At what strain along [001] under uniaxial stress does the mean nearest-neighbour distance of Ti2V2Mn2FeCo (P4mm) come to 2.477 Å, within 0.001 Å? Calculations with SevenNet-0 in SevenNet 0.13.0 answer this. Values exist only at -2, -1, 0, +1 and +2 %, with no intermediate settings.

The first run, at 0 %, gives 2.474 Å. It is known that stretching a crystal usually moves its atoms apart. As the value obtained so far is too low, +2 % is chosen next and yields 2.481 Å.

A linear estimate places the target at about +0.9 %. The run at the nearest setting, +1 %, yields 2.477 Å. This meets the target within the tolerance and concludes the search.